## Screening crystals of space group R-3m for a target minimum direct gap

The question here is which of 12 crystals of space group R-3m has a minimum direct gap of 1.55 eV, within 0.10 eV, where the minimum direct gap is calculated with SCAN in VASP one candidate at a time. Structure relaxation was done separately with PBE before the calculations shown here.

The mean atomic mass is already known for every candidate and is listed below.

```
candidate,mean atomic mass (u)
TiSiO4,23.3
Sc4GaN5,32.0
Y4GaN5,49.5
NaYF4,31.3
Sc4AlN5,27.7
MgZnO2,30.4
Ni2SO,41.4
Ge2TeSe,88.0
Li4PdPtF12,31.0
PbSnS2,97.5
MgAl2N2,21.3
K4PdPtF12,38.1
```

Among crystals of space group R-3m, a higher mean atomic mass has mostly gone together with a smaller minimum direct gap in earlier results. We use this to choose the next candidate.

Starting with MgZnO2, the minimum direct gap is 3.35 eV. The target lies below this value. The next crystal should have a higher mean atomic mass, and Y4GaN5, at 49.5 u, is chosen. Its result is 1.56 eV. With this result the search is complete, as this crystal is the one we set out to find.